# Substitution energy across bismuth-doped crystals: a screening study

Among 12 bismuth-doped crystals, the search is for one with a substitution energy of 8.99 eV within 0.30 eV, using r2SCAN calculations in the unnamed code, one candidate at a time.

Listed below is the change in volume per atom of every candidate, as obtained in earlier calculations.

```
candidate     crystal structure                      defect  change in volume (%)
SiC                         R3m  Bi-doped, cell of 40 atoms                  3.47
Ga2TeS2                  I4_1md  Bi-doped, cell of 40 atoms                  0.13
Si3SnO8                    Immm  Bi-doped, cell of 48 atoms                  2.02
HfTi3N4                    Cmmm  Bi-doped, cell of 32 atoms                  4.46
Si2GeSnC2                 I-4m2  Bi-doped, cell of 30 atoms                  2.41
Cd5Hg2Te6Se                Imm2  Bi-doped, cell of 28 atoms                  0.40
Mg6GaSb                    Pmm2  Bi-doped, cell of 32 atoms                  0.95
Mg4ZnHgSe2S4                 Cm  Bi-doped, cell of 24 atoms                  4.16
CdCu2GeTe4                I-42m  Bi-doped, cell of 32 atoms                  0.38
Al2Ga4Sb5As                P3m1  Bi-doped, cell of 48 atoms                  0.41
TiSi2                      Fddd  Bi-doped, cell of 36 atoms                  4.29
ZnTe                   wurtzite  Bi-doped, cell of 36 atoms                  2.98
```

Among bismuth-doped crystals, a larger change in volume per atom has mostly gone with a higher substitution energy in earlier results. The choice of candidates follows this trend. A first calculation, for Bi-doped TiSi2, yields a substitution energy of 6.29 eV. With the result too low, Bi-doped HfTi3N4 is chosen for its larger change in volume per atom of 4.46 %. It yields 8.83 eV. Its value matches the target of 8.99 eV within the tolerance, so the search ends here.